This section asks which pressure gives Al2Ru (Fddd) a transverse speed of sound of 4.201 km/s, within 0.008 km/s. Each run is a PBEsol calculation in Quantum ESPRESSO. The calculations are limited to a fixed set of settings, namely 0, 2, 4 and 8 GPa.

Our first run is at 2 GPa and gives 4.243 km/s. The value is above the target. One run alone cannot tell us the direction, so we try 0 GPa next and obtain 4.199 km/s. This run meets the target. At 0 GPa we obtain 4.199 km/s, and the search ends after two runs.